Here 12 crystals of three elements are screened for a volume per atom of 10.6 Å³, within 0.4 Å³. The volume per atom of each candidate is computed separately with MACE-MPA-0 in MACE 0.3.16. For all candidates, the mean atomic mass is known in advance. It is listed in the following table.

| candidate | mean atomic mass (u) |
|---|---|
| Ti3GeO8 (Pmmm) | 29 |
| HfCoO3 (R3c) | 57 |
| Hf2AlSi2 (Immm) | 88 |
| Ti3MoGe4 (R3) | 66 |
| LiBiF6 (R-3) | 41 |
| TaAlCo4 (F-43m) | 74 |
| TiIrSi2 (Pmc2_1) | 74 |
| Zn5Cd3S8 (Cm) | 58 |
| Al3InN4 (R-3m) | 31 |
| InNi2Sb (Heusler) | 88 |
| TiPtPb (half-Heusler) | 150 |
| MgZn2Se3 (P-3m1) | 65 |

The choice of candidates rests on earlier results for crystals of three elements. In these, the volume per atom is mostly larger where the mean atomic mass is higher.

HfCoO3 is calculated first. The result is 11.9 Å³.

Since the result is too high, LiBiF6 is chosen next for its lower mean atomic mass of 41 u. It yields 15.4 Å³.

The result for LiBiF6 moved away from the target, against the rule of thumb. The mean atomic mass is therefore not all that counts. Since the result lies above the target, a crystal with a lower mean atomic mass is taken next: Ti3GeO8, at 29 u, which gives 10.5 Å³.

With this result, the target of 10.6 Å³ is met within the tolerance. The crystal sought has thus been found.